Search among films that contain indium for a target surface energy

Which of 12 films that contain indium has a surface energy of 1.4 J/m², within 0.1 J/m²? I calculated the surface energy with PBEsol in the unnamed code, one candidate at a time. I start from the mean nearest-neighbour distances obtained in earlier calculations, which the table below gives for each candidate.

| candidate | crystal structure | film | mean nearest-neighbour distance (Å) |
|---|---|---|---|
| In2O3(11-20) | R-3c | 8.3 Å | 2.0940 |
| Ga2InAsP2(010) | Imm2 | 18.0 Å | 2.3994 |
| YAlInN3(11-20) | P3m1 | 9.7 Å | 2.0542 |
| GaInSb2(11-20) | R3m | 4.5 Å | 2.6567 |
| In2AsN(11-20) | P3m1 | 3.9 Å | 2.1826 |
| In2CoNi(110) | P4/mmm | 6.6 Å | 2.6208 |
| InAuSn(0001) | R-3m | 7.6 Å | 2.8318 |
| AlIn2BN4(100) | I-4 | 4.6 Å | 1.7515 |
| GaInAs2(11-20) | P3m1 | 8.3 Å | 2.4952 |
| In4Ni(110) | Ccce | 8.2 Å | 2.5076 |
| GaIn2As3(11-20) | P3m1 | 8.4 Å | 2.5284 |
| AlIn2P3(010) | Imm2 | 6.1 Å | 2.4388 |

I relied on a trend seen in earlier results for films that contain indium: where the mean nearest-neighbour distance is larger, the surface energy mostly falls.

The first candidate is In4Ni(110), and its surface energy comes out as 0.7 J/m². That is too low, so I turned next to a crystal with a smaller mean nearest-neighbour distance: In2O3(11-20), whose mean nearest-neighbour distance is 2.0940 Å. It gives 1.4 J/m². So this is the crystal that the search was meant to find, reached after two runs.